For GeC (Cm), the strain along [010] under uniaxial stress is varied until the volume per atom comes within 0.02 Å³ of 12.19 Å³. All runs use PBEsol in GPAW. The choice of setting is limited to -1.2, 0, +1.2 and +2.4 %.

First run: 12.29 Å³ at 0 %.

A value that is too high calls for a change of setting. It is known that stretching a crystal usually gives it more volume. This points to −1.2 %. With −1.2 %, the value is 12.19 Å³.

This lies close enough to the target of 12.19 Å³. The search stops after two runs.